The target is a density of 5.6 g/cm³, within 0.2 g/cm³. The candidates are 10 crystals of the CsCl type. They are calculated one after the other with HSE06 in VASP. The mean atomic mass is known for every candidate. It is given below:

| candidate | mean atomic mass (u) |
|---|---|
| SiO | 22 |
| TiSe | 63 |
| SnO | 67 |
| ZnO | 41 |
| MnO | 35 |
| KCl | 37 |
| RbAu | 141 |
| PbSe | 143 |
| SnTe | 123 |
| MgB | 18 |

Among crystals of the CsCl type, those with a higher mean atomic mass mostly have a higher density. We use this trend to choose the next candidate.

The search begins with SnTe. The result is 7.1 g/cm³. The result is above the target, so we pick a crystal with a lower mean atomic mass. This is SnO, with 67 u. It yields 7.5 g/cm³. Contrary to the rule of thumb, SnO moved the result away from the target. The mean atomic mass does not account for everything. More candidates follow. Since the result is too high, the next choice is SiO, with a lower mean atomic mass of 22 u. The calculation gives 3.4 g/cm³. Drawing a straight line through the last two points gives a mean atomic mass near 46 u. ZnO, at 41 u, is the nearest remaining choice. It yields 7.3 g/cm³. By a linear estimate, the target corresponds to a mean atomic mass of about 33 u. Among those left, MnO (35 u) is closest. The calculation gives 5.7 g/cm³. Its result lies within the tolerance of the target value, 5.6 g/cm³. This crystal is the one sought.